**Searching crystals of space group Aem2 for a given lattice parameter a**

There are 10 candidates, all crystals of space group Aem2. The goal is a lattice parameter a of 8.58 Å, with a tolerance of 0.05 Å. Calculations use HSE06 in VASP 6.6.1, one crystal at a time. Each candidate's mean atomic mass is listed below. No calculation is needed for it.

```
candidate   mean atomic mass (u)
Zn2AlCuTe4                    91
Zn2GaAgS4                     55
CdCu2GeS4                     55
MgIn2SnAs4                    84
MgGa2SiAs4                    61
ZnBeGeSnP4                    49
ZnCu2GeS4                     49
MgAg2SnTe4                   109
Mg2AlAgS4                     39
Cu2HgSnTe4                   120
```

The choice is guided by earlier results for crystals of space group Aem2. There, a higher mean atomic mass usually means a larger lattice parameter a. First up: CdCu2GeS4, with a calculated lattice parameter a of 7.72 Å. That is too low. The next candidate has a higher mean atomic mass: Zn2AlCuTe4, at 91 u. It gives 8.62 Å. This crystal meets the target of 8.58 Å. The search stops.